Which of the crystals that contain zinc meets an effective electron mass target

Of 14 crystals that contain zinc, which reaches an effective electron mass of 0.312 mₑ (tolerance 0.010 mₑ)? Each candidate is calculated in turn with r2SCAN in GPAW.

Earlier calculations give the following minimum direct gap for the candidates.

```
candidate       structure  minimum direct gap (eV)
ZnCdSe2              P3m1                     1.22
Mg3Zn3In4N8            C2                     0.30
Zn2SiO4              Pbam                     3.09
LiZnP        half-Heusler                     2.16
Zn2CdTe3           C222_1                     1.55
ZnCd3S4                Pm                     1.71
MgZnCd2Te4             Cm                     1.62
Zn3CdSe3S             R3m                     1.68
Mg3ZnSe4           P4/mmm                     1.30
Zn4CdTe4Se            R3m                     0.82
Zn3Cd3TeS5           P3m1                     0.67
MgZn4CdO6            P2/m                     1.67
CaZnO2               Cmmm                     2.32
K6ZnS4             P6_3mc                     2.40
```

For crystals that contain zinc, minimum direct gap and effective electron mass have mostly risen together in earlier results: a larger minimum direct gap, a larger effective electron mass. Candidates are picked accordingly.

Starting with Zn3CdSe3S, the effective electron mass comes out as 0.133 mₑ.

A larger minimum direct gap should raise the result. Candidate Zn2SiO4 (3.09 eV) gives 0.307 mₑ.

This crystal is the one sought. Search complete.